**The longitudinal speed of sound across crystals that contain carbon and the search for a target value**

We search 11 crystals that contain carbon for one with a longitudinal speed of sound of 8.10 km/s to within 0.10 km/s. Candidates are calculated one after another using PET-MAD-S 1.6 in UPET 0.3.1.

As a guide, the known values of the mean atomic mass are listed below for each candidate.

| candidate | structure | mean atomic mass (u) |
|---|---|---|
| TiNb2CN2 | I4/mmm | 45.62 |
| TaSiC2 | R-3m | 58.26 |
| Ti3CN2 | Cmmm | 30.60 |
| NbSiC2 | Pm | 36.25 |
| ZrV3C4 | R-3m | 36.51 |
| Zr8SiCN6 | C2/m | 53.37 |
| Ge2Sn3C | Cm | 85.57 |
| TaSi3Ge2C2 | P3m1 | 54.31 |
| TaMoC2 | R3m | 75.23 |
| TiWBC | R3m | 63.63 |
| TaNbC2 | Imm2 | 74.47 |

The choice of the next candidate follows a tendency seen in earlier results for crystals that contain carbon, where a higher mean atomic mass mostly goes with a lower longitudinal speed of sound.

1. A first calculation for Zr8SiCN6 yields 7.34 km/s.
2. The result lies below the target. Moving to a lower mean atomic mass, we calculate TiNb2CN2 (mean atomic mass 45.62 u) and find 7.64 km/s.
3. A straight line through the last two results puts the target at a mean atomic mass of about 33.74 u. Of the crystals left, NbSiC2 comes nearest, with 36.25 u, and gives 8.14 km/s.

This value agrees with the target of 8.10 km/s within the tolerance, so this crystal is the one looked for.